# The in-plane stress of Cu2Sb (P4/nmm) as a function of biaxial strain in the (001) plane

Using the unnamed code with PBE, we search for the biaxial strain in the (001) plane giving Cu2Sb (P4/nmm) an in-plane stress of 1.04 GPa, within 0.20 GPa. We can run at -1.5, -0.75, +0.75 and +1.5 % only.

We start at +1.5 % and obtain 1.75 GPa. So far the result is too high. Given that more stretching needs more tensile stress, +0.75 % is the natural next step, and it gives 0.95 GPa.

This lies within the tolerance of the target, so the search ends after two runs. An interpolation between runs gives about +0.834 % for exactly 1.04 GPa.